The question for TaSbO5 (P2/m) is at which biaxial strain in the (001) plane its density reaches 7.67 g/cm³, within 0.03 g/cm³. We are answering it with PBEsol calculations in VASP 6.6.1. The available settings are -2.4, -1.2, 0, +1.2 and +2.4 %, and nothing in between can be run.

First up is the run at 0 %, which gives 7.40 g/cm³. So far the result is too low. Since stretching a crystal usually lowers its density, we moved to -1.2 % next, and that gave 7.53 g/cm³. A linear estimate from the last two runs points to about -2.5 %. The nearest available setting is -2.4 %, and it gives 7.65 g/cm³. That is within the tolerance, so the search ends here after three runs.